**Searching point defects in crystals that contain arsenic for a target change in volume per atom**

The target is a change in volume per atom of 1.1 %, within 0.1 %. The candidates are 8 point defects in crystals that contain arsenic. Each is calculated in turn with r2SCAN in the unnamed code. Each candidate's distance to the site's neighbours was calculated before. The values are listed here.

```
candidate   crystal structure                                                             defect  mean distance to neighbours (Å)
Cu3AsS4                 I-42m                                         Si-doped, cell of 32 atoms                             2.15
Ga2In2AsN3                R3m                                         Mg-doped, cell of 32 atoms                             2.11
GaAs              zinc blende                                         Ta-doped, cell of 32 atoms                             2.52
Ga2AsP                     Cm  Ge-doped, +2% biaxial strain in the (010) plane, cell of 32 atoms                             2.48
Ga6Sb3As2P                 Cm                                         Si-doped, cell of 24 atoms                             2.40
Ga2In5As7                 R3m                                         Ge-doped, cell of 42 atoms                             2.57
AlAs              zinc blende                                          P-doped, cell of 54 atoms                             2.52
Al3AsN2                 I-4m2                 11.1% Se, −0.75% biaxial strain in the (001) plane                             2.40
```

Among point defects in crystals that contain arsenic, a larger distance to the site's neighbours mostly goes with a larger change in volume per atom. Earlier results show this. We use it to pick the next candidate.

The search begins with Al3AsN2 with 11.1% Se. It gives 0.3 %. This is too low. So a crystal with a larger distance to the site's neighbours comes next. That is Ta-doped GaAs, with a distance to the site's neighbours of 2.52 Å. It gives 1.1 %. This crystal fits. The search is complete after two runs.